# Finding the right strain along [001] under uniaxial stress for a chosen volume per atom in Y2Mn2O7 (Fd-3m)

At which strain along [001] under uniaxial stress does the volume per atom of Y2Mn2O7 (Fd-3m) reach 11.199 Å³, within 0.008 Å³? Calculations with PET-OMat-S+D3(BJ) in UPET can answer this. Runs were possible at a fixed set of settings only. These were -2.25, -1.5, -0.75 and 0 %.

The search begins at -2.25 %, with a result of 11.134 Å³.

It is known that stretching a crystal usually gives it more volume. With the value too low, the search turns to -1.5 %. The result there is 11.174 Å³.

A linear estimate from the last two results points to about -1.03 %. We run the closest setting, -0.75 %, and get 11.214 Å³.

No setting hits the target. -1.5 % and -0.75 % sit next to each other, and their results bracket 11.199 Å³. Both miss by more than the tolerance allows. -0.75 % comes closest, at 11.214 Å³. Drawing a straight line between them puts the target near -1.03 %.